**The lattice parameter a of Sb2S3 (R-3m) as a function of share of S replaced by Se, and where it meets the target**

At what share of S replaced by Se does the lattice parameter a of Sb2S3 (R-3m) come to 6.79 Å, within 0.01 Å? Calculations with PBEsol+D3 in SIESTA will settle this. We should keep in mind that runs can only be made at the following settings: 0, 16.7, 50, 83.3 and 100 %.

The first calculation is done at 100 %. It gives 7.01 Å. With the first run at one end of the range and its value too high, there is only one direction left to search. 50 % comes next and yields 6.86 Å. A linear estimate from the last two runs puts the target at roughly 27 %. The nearest setting is 16.7 %, which gives 6.79 Å. This result is within the tolerance, so the search is finished.